**Tuning NbAlN2 (P-3m1) to a set volume per atom through the biaxial strain in the (0001) plane**

The volume per atom of NbAlN2 (P-3m1) depends on the biaxial strain in the (0001) plane. Which biaxial strain in the (0001) plane gives 9.57 Å³, within 0.04 Å³? LDA calculations in Quantum ESPRESSO 7.5 are used to find out. Runs are available only at -2.4, -1.2, 0, +1.2 and +2.4 %.

Run 1 at 0 % gives 9.38 Å³.
The value is too low, and stretching a crystal usually gives it more volume. So +2.4 % comes next. It gives 9.76 Å³.
A straight line through the last two runs reaches the target at about +1.2 %. The nearest setting available is +1.2 %. It gives 9.57 Å³.
This is within the tolerance. The search ends.